**Worked exercise: setting the band gap of Ca5As3H (P6_3/mcm) through the biaxial strain in the (0001) plane**

Task: find the biaxial strain in the (0001) plane that gave Ca5As3H (P6_3/mcm) a band gap of 0.240 eV, to within 0.004 eV. The calculations were done with LDA in PySCF 2.15.1. The structures used here had first been relaxed with a different method, PBEsol. The available settings were -2, -1, 0, +1 and +2 %, and no calculations were made between or beyond them.

At 0 %, the first calculation gave 0.276 eV.

As the first value was too high and its trend unknown, a second run was made at +2 %, which gave 0.239 eV.

This was within the tolerance of the target, and the search ended after two runs.